Finding the pressure at which Hf4Ta3 (Imm2) reaches a target mean nearest-neighbour distance

Using AM05 in SIESTA, we search for the pressure at which the mean nearest-neighbour distance of Hf4Ta3 (Imm2) equals 2.82 Å within 0.01 Å. Keep in mind that runs exist for 0, 3, 6 and 12 GPa only.

The first run, at 0 GPa, gives 2.86 Å. We move to 6 GPa, since the value so far is too high and pressure usually brings the atoms closer together. This run gives 2.82 Å. This lies within the tolerance of the target, so no further runs are needed.